Target: a density of states near the Fermi level of 0.314 states/eV per atom, within 0.010 states/eV per atom, among 16 crystals that contain boron. Each candidate is calculated in turn with r2SCAN in Quantum ESPRESSO. The crystal structures had been relaxed with PBEsol before these calculations. Listed below is the mean atomic mass of each candidate, known in advance.

| candidate | mean atomic mass (u) |
|---|---|
| BP (WC type) | 20.9 |
| FePtB2 (Amm2) | 68.1 |
| FeWMoB2 (Cmmm) | 71.5 |
| FeB4 (Pnnm) | 19.8 |
| CsB3C5 (Amm2) | 25.0 |
| BP (rock salt) | 20.9 |
| NiB (CsCl type) | 34.8 |
| MoB2 (P6/mmm) | 39.2 |
| CoNi3B2 (Fmm2) | 42.8 |
| BP (NiAs type) | 20.9 |
| OsB2 (P6_3/mmc) | 70.6 |
| ScTaB2 (Pmn2_1) | 61.9 |
| FeCoNi2B4 (Pm) | 34.4 |
| CrFeB2 (Pmc2_1) | 32.4 |
| MnCoB2 (Pmn2_1) | 33.9 |
| MnCoB4 (Pmm2) | 26.2 |

Within crystals that contain boron, the mean atomic mass and the density of states near the Fermi level have tended to rise together: those with a higher mean atomic mass mostly have a higher density of states near the Fermi level. This informs the choice.

1. Run 1: ScTaB2, with 0.482 states/eV per atom.
2. Too high. Moving to a lower mean atomic mass, the next candidate is CrFeB2 (32.4 u), which gives 0.323 states/eV per atom.

Target of 0.314 states/eV per atom met. This crystal is the one the search was after.